The question is at which thickness of a film with (100) faces the surface energy of Al2NiPt (I4/mmm) reaches 1.36 J/m², to within 0.02 J/m². We answer it by calculation with SevenNet-0 in SevenNet. The calculations are limited to a fixed set of settings, namely 4.1, 6.2, 8.3 and 10.4 Å, and no values in between are available.

Starting at 6.2 Å, we find 1.13 J/m². The result lies below the target, and one run alone does not tell us the direction. At 8.3 Å we get 1.04 J/m².

Since the change went the wrong way, the next run goes to the other side, at 4.1 Å, and yields 1.37 J/m². With this the target of 1.36 J/m² is reached within the tolerance, and the search ends after three runs.

The following table gathers the runs from the preceding steps, kept in their original order.

```
thickness (Å),surface energy (J/m²)
6.2,1.13
8.3,1.04
4.1,1.37
```